Finding the pressure that gives HfO2 (fluorite) the wanted density

At which pressure does the density of HfO2 (fluorite) reach 10.99 g/cm³, within 0.02 g/cm³? We answer this with PBEsol calculations in the unnamed plane-wave code. Only -2, -1, 0, 0.9, 2.1, 4.5, 9, 15, 22.5 and 30 GPa are available as settings for the runs.

The first run, at −1 GPa, gives 10.85 g/cm³. With the value too low, we turn to 0.9 GPa, because pressure raises the density. This run gives 10.93 g/cm³. The linear estimate from the last two runs points to about 2.33 GPa, so we run the nearest setting, 2.1 GPa, and get 10.98 g/cm³. That is close enough to the target of 10.99 g/cm³, and the search ends.